**Using the biaxial strain in the (001) plane to reach a given minimum direct gap for ZnSe (zinc blende)**

We look for the biaxial strain in the (001) plane that brings the minimum direct gap of ZnSe (zinc blende) to 0.95 eV, with a tolerance of 0.01 eV, using PBEsol calculations in VASP 6.6.1. The set of available settings is limited to 0, +1.2, +2.4 and +3.6 %.

Starting at 0 %, we obtain 1.23 eV. At the extreme setting the value is too high. With no setting further out to try, the search has to continue on the opposite side, and +2.4 % is the next candidate. Its result is 1.04 eV.

A linear estimate from the last two runs puts the target at about +3.5 %. The nearest setting we can use is +3.6 %, giving 0.95 eV. As this falls within the tolerance, we stop the search, having made three runs in total.

The table below lists every run described above, in the order in which they were carried out.

<table>
<tr><th>strain (%)</th><th>minimum direct gap (eV)</th></tr>
<tr><td>0</td><td>1.23</td></tr>
<tr><td>2.4</td><td>1.04</td></tr>
<tr><td>3.6</td><td>0.95</td></tr>
</table>